The question is which pressure brings the lattice parameter c of Zr (hcp) to 5.105 Å, within 0.003 Å. Calculations with PBEsol in CP2K answer it. Runs are possible only at 0, 2, 4 and 6 GPa.

Starting at 0 GPa yields 5.149 Å. So far the result is too high. Since pressure usually shortens the lattice parameters, the next setting is 2 GPa. It gave 5.126 Å. A straight line through the last two runs reaches the target near 3.8 GPa. The nearest available setting is 4 GPa. It gives 5.106 Å. The result lies within the tolerance. No further runs are needed.